## Choice of share of As replaced by P for a target lattice parameter a of AlAs (zinc blende)

Runs with PBE in VASP determine at which share of As replaced by P the lattice parameter a of AlAs (zinc blende) comes to 5.5050 Å, within 0.0100 Å. Only the settings 0, 25, 50, 75 and 100 % are accessible to the calculations.

Starting at 75 %, the result is 5.5605 Å. Since the value is too high and one point gives no direction, 50 % is tried next, giving 5.6166 Å. The last two runs, joined by a straight line, point to about 100 %. The nearest setting, 100 %, gives 5.5055 Å. This satisfies the target within tolerance, and the search ends.